**Finding a given formation energy among crystals that contain nickel**

The aim is to identify, among 11 crystals that contain nickel, a crystal with a formation energy of -0.400 eV/atom within 0.030 eV/atom, calculating the formation energy of one candidate after another with PBEsol in GPAW.

The mean atomic mass of every candidate is already known and is listed below.

| candidate | structure | mean atomic mass (u) |
|---|---|---|
| Fe4Co2NiPd | Pmma | 63.29 |
| Ni5PtSi3 | Amm2 | 63.64 |
| NiAgIr2 | P4mm | 137.75 |
| La2MnNiO6 | Fm-3m | 48.74 |
| CoNi2Mo | F-43m | 68.07 |
| ZrNi6Si4 | P-6m2 | 50.52 |
| Fe2NiPtB4 | Pm | 51.09 |
| Ni3SeS | R32 | 57.42 |
| YFeNi3Cu | P-6m2 | 64.06 |
| Hf2NiPt5Si8 | Pm | 100.98 |
| Ti7NiSi8 | Pm | 38.65 |

Earlier results for crystals that contain nickel show that those with a higher mean atomic mass mostly have a higher formation energy, and this guides the choice of candidates. The search opens with ZrNi6Si4, for which the result is -0.745 eV/atom. As the result is too low, the search moves to a higher mean atomic mass and takes YFeNi3Cu (64.06 u), which comes out at -0.225 eV/atom. Following a straight line through the last two results, the target should lie at a mean atomic mass of about 59.50 u. The nearest candidate still available is Ni3SeS, with 57.42 u, and it gives -0.381 eV/atom. This meets the target of -0.400 eV/atom within the tolerance, so this crystal is the match, after three runs.